# Determination of the strain along [001] under uniaxial stress at which Mg2Cd2Te3Se (Amm2) attains a specified volume per atom

For Mg2Cd2Te3Se (Amm2), runs with PBE in Quantum ESPRESSO were used to locate the strain along [001] under uniaxial stress that gives a volume per atom of 33.62 Å³ ± 0.01 Å³. Results exist for the settings -1, 0, +1 and +2 % only. Intermediate settings were not computed.

The run at 0 %, the first of the series, gives 33.54 Å³.

As stretching a crystal usually gives it more volume, and the value obtained so far was too low, the search continued with +2 %. The result was 33.69 Å³.

On a straight line through the last two results, the target lies at approximately +1.1 %. At +1 %, the closest available setting, the value is 33.62 Å³.

With this result the target of 33.62 Å³ is met within the tolerance, and the search ends.